### Search among crystals of space group P-6 for a given band gap

The 8 crystals of space group P-6 considered here are calculated one at a time with LDA in GPAW, until one gives a band gap of 0.168 eV within 0.020 eV. Before these calculations, the structures were relaxed with PBE. For all candidates the mean atomic mass is available in advance:

```
candidate  mean atomic mass (u)
V3In3N8                    43.5
CdW6SiSe6                 122.7
HgW6SiSe6                 129.0
CaHgSnSe3                  99.4
CaHgGeSe3                  91.7
CdW6SnSe6                 129.1
CaHgPbSe3                 114.1
Si3Ge3N8                   29.6
```

Within crystals of space group P-6, earlier work shows that a smaller band gap is mostly found together with a higher mean atomic mass, and candidates are chosen accordingly. Starting with HgW6SiSe6, one obtains 0.000 eV. With the result below the target, CdW6SiSe6 follows, having a mean atomic mass of 122.7 u, which is lower. Its result is 0.000 eV. The value lies below the target, so CaHgPbSe3, whose mean atomic mass of 114.1 u is lower, is calculated next, giving 0.155 eV. That result is within the tolerance, and this crystal is therefore the one sought.